Question: which of 17 crystals of four elements has a band gap of 0.7 eV, within 0.1 eV? Band gap was calculated one candidate at a time with LDA in CP2K 2026.2. Before these calculations, all crystal structures were relaxed with PBEsol.

Known beforehand for each candidate is its mean atomic mass:

\begin{tabular}{lrr}
\hline
candidate & structure & mean atomic mass (u) \\
\hline
Ga2InBiO6 & R3 & 55.9 \\
YScGaN3 & P3m1 & 40.9 \\
Ca2MgCd3Sb4 & Cm & 92.9 \\
LaYAl2O6 & I-42m & 37.8 \\
Al2Ga2InN5 & Cm & 37.8 \\
ScFeBi2O6 & R3 & 61.5 \\
Sc3Al2InN6 & Cm & 32.3 \\
Ga2Ag2SeS3 & Fmm2 & 66.3 \\
AlInCu2O4 & P-3m1 & 41.6 \\
Na2MnAgF6 & Fm-3m & 32.3 \\
Zn3CdHgSe5 & Imm2 & 90.4 \\
K2CaZnF6 & P4/mmm & 29.8 \\
Mn2GaCo4Pb & R-3m & 77.8 \\
In2Co3Ni3C2 & P-4m2 & 60.7 \\
CsLaTi2S6 & P-6m2 & 56.0 \\
Tl2BiSbSe4 & C2/m & 131.9 \\
Ga4As2PN & R3m & 59.2 \\
\hline
\end{tabular}

In crystals of four elements, the mean atomic mass and band gap have mostly moved in opposite directions in earlier results: a higher mean atomic mass, a smaller band gap. That is used to pick the next candidate.

I started with Al2Ga2InN5. Result: 1.6 eV. That is above target. Next is CsLaTi2S6, with a higher mean atomic mass of 56.0 u. Result: 0.0 eV. A linear estimate through the last two runs gives about 48.0 u in mean atomic mass. The closest candidate not yet run is AlInCu2O4, at 41.6 u. It gives 0.6 eV. That is close enough to 0.7 eV to be within the tolerance, so this crystal is the one sought.